### MoTe2 (P6_3/mmc): strain along [11-20] under uniaxial stress required for a target transverse strain

At what strain along [11-20] under uniaxial stress does the transverse strain of MoTe2 (P6_3/mmc) come to -0.485 %, within 0.050 %? This is settled by calculations with vdW-DF-cx in SIESTA 5.4.2. No settings other than -2, -1, +1 and +2 % were accessible to the calculations.

A first calculation at -1 % gives 0.224 %.

Since a crystal that is stretched in one direction usually shrinks across it and the present value is too high, +2 % is the natural next setting. It yields -0.478 %. The search thus ends after two runs, the target of -0.485 % being met within the tolerance.